Among 11 crystals of space group Cm, I looked for one with a volume per atom of 21.230 Å³, give or take 0.600 Å³. Each candidate was calculated separately with PET-MAD-S 1.6 in UPET 0.3.1.

Known mean atomic mass for all candidates:

```
candidate,mean atomic mass (u)
ZnAu2SnSe3S,105.88
Hf2Ti2SeS7,63.01
Mg5Se2S3,37.56
Al7InP4N4,30.23
HfTiCN,63.09
Al7Ga2As6P3,48.38
Zr2Hf2SeS7,70.23
Ag10P2S8ICl3,67.93
AlGa2AsP2,50.55
Sc3AlInN5,34.67
HgCdSe2,117.74
```

Earlier results for crystals of space group Cm show that a higher mean atomic mass mostly goes with a larger volume per atom, so that's a useful guide for picking the next candidate. I started with HgCdSe2, which gives 29.326 Å³. That's above the target. Next is Ag10P2S8ICl3, whose mean atomic mass is lower at 67.93 u, and it gives 22.109 Å³. A straight line through the last two results puts the target at a mean atomic mass of about 61.86 u. Of the candidates left, Hf2Ti2SeS7 is closest (63.01 u), and it gives 21.656 Å³. This one meets the target of 21.230 Å³, so the search ends here after three runs.